This section determines which biaxial strain in the (001) plane brings the volume per atom of NbCoSb (half-Heusler) to 17.29 Å³ within 0.02 Å³, using PET-OMAD-S in UPET 0.3.1. Calculations are available only at 0, +0.8, +1.6 and +2.4 %.

The search starts at +1.6 %, where the result is 17.46 Å³. It is known that stretching a crystal usually gives it more volume. Given a result that is too high, the search continued with 0 %, which gave 17.14 Å³.

A straight line through the previous two results crosses the target at about +0.75 %. Taking the nearest available setting, +0.8 %, yields 17.30 Å³. With this result inside the tolerance, the search is complete.

The table that follows gives each run from the preceding description in chronological order.

| strain (%) | volume per atom (Å³) |
|---|---|
| 1.6 | 17.46 |
| 0 | 17.14 |
| 0.8 | 17.30 |